Mean nearest-neighbour distance of Si3Ge (Pmn2_1) as a function of biaxial strain in the (010) plane

At which biaxial strain in the (010) plane does the mean nearest-neighbour distance of Si3Ge (Pmn2_1) come to 2.367 Å, within a tolerance of 0.002 Å? This is established through calculations with SevenNet-l3i5 using SevenNet 0.13.0. The set of permitted settings comprises -1.5, 0, +1.5 and +3 % and nothing beyond these.

The search begins at 0 %, where the result is 2.384 Å.

The result so far is too high. The relation that stretching a crystal usually moves its atoms apart determines the side on which the search continues, and the calculation at -1.5 % yields 2.367 Å. This agrees with the target within the tolerance, so no further calculation is required.